**Search among point defects in crystals that contain oxygen for a specified gap between filled and empty levels**

To find which of 8 point defects in crystals that contain oxygen reaches a gap between filled and empty levels of 3.710 eV (within 0.300 eV), candidates were run one by one with HISS+SOC in the unnamed plane-wave code.

For each candidate, the distance to the site's neighbours is already known from earlier calculations:

| candidate | crystal structure | defect | mean distance to neighbours (Å) |
|---|---|---|---|
| Bi2SeO2 | I4/mmm | 12.5% Te | 3.5593 |
| MgBi2O6 | P4_2/mnm | 12.5% As | 1.8574 |
| LaAsO4 | I4_1/a | P-doped, cell of 60 atoms | 1.5410 |
| Bi2TeO2 | I4/mmm | 25% Sb | 2.0957 |
| BaTiO3 | P4mm | Sr-doped, cell of 40 atoms | 2.7837 |
| ZnAl2O4 | spinel | 25% Se | 2.1332 |
| BaMg2P2O8 | R-3 | 12.5% As | 1.6702 |
| La2Zn2SbAsO2 | P4mm | Cd-doped, cell of 32 atoms | 2.8553 |

Within point defects in crystals that contain oxygen, the distance to the site's neighbours and the gap between filled and empty levels have tended to move in opposite directions: those with a larger distance to the site's neighbours mostly have a smaller gap between filled and empty levels. This informs the choice.

P-doped LaAsO4 was calculated first and gives 7.457 eV. The value is above target. A larger distance to the site's neighbours should help, so ZnAl2O4 with 25% Se (distance to the site's neighbours 2.1332 Å) was run next and gives 4.133 eV. Next, Sr-doped BaTiO3, picked for its larger distance to the site's neighbours of 2.7837 Å because the last value was too high. It returns 4.115 eV. With the result too high, the search moves to Cd-doped La2Zn2SbAsO2, whose distance to the site's neighbours is 2.8553 Å, a larger value. It yields 0.997 eV. After four runs, the search ends without a candidate. The guiding rule and the data collected place the required distance to the site's neighbours between 2.7837 Å and 2.8553 Å, and no remaining untried candidate lies there. Closest result: Sr-doped BaTiO3, with 4.115 eV.